## Searching among crystals of space group P-4m2 for a given band gap

I wanted to find out which of 11 crystals of space group P-4m2 had a band gap of 0.63 eV, within 0.03 eV. The candidates were calculated one at a time with PBE+D4 in CP2K 2026.2.

From earlier calculations, the volume per atom of every candidate was already known. These values are listed below.

| candidate | volume per atom (Å³) |
|---|---|
| CuAgBr2 | 23.61 |
| Ga2SbP | 24.19 |
| GaInSb2 | 31.99 |
| ZnHgS2 | 22.62 |
| HgZnTe2 | 31.93 |
| GaInAs2 | 25.82 |
| In2SbAs | 32.00 |
| GaAlAs2 | 22.88 |
| CdHgS2 | 25.73 |
| GaAlSb2 | 29.11 |
| Ga2SbAs | 25.86 |

Earlier results showed a trend for crystals of space group P-4m2: those with a larger volume per atom mostly had a smaller band gap. This guided which candidate was tried.

For the first candidate, In2SbAs, the band gap was 0.00 eV.

The value was too low. The next candidate therefore had a smaller volume per atom: CdHgS2, with 25.73 Å³, which gave 0.27 eV.

Because the result was too low, the search turned to a smaller volume per atom. GaAlAs2, with a volume per atom of 22.88 Å³, gave 1.06 eV.

From a straight line through the last two results, the target corresponded to a volume per atom of about 24.43 Å³. Among the candidates left, Ga2SbP was nearest at 24.19 Å³. Its result was 0.15 eV.

A linear estimate based on the last two results gave a volume per atom of about 23.50 Å³. The closest remaining candidate, CuAgBr2 at 23.61 Å³, gave 0.63 eV.

Since this was close enough to 0.63 eV, this crystal was the one looked for and the search ended after five runs.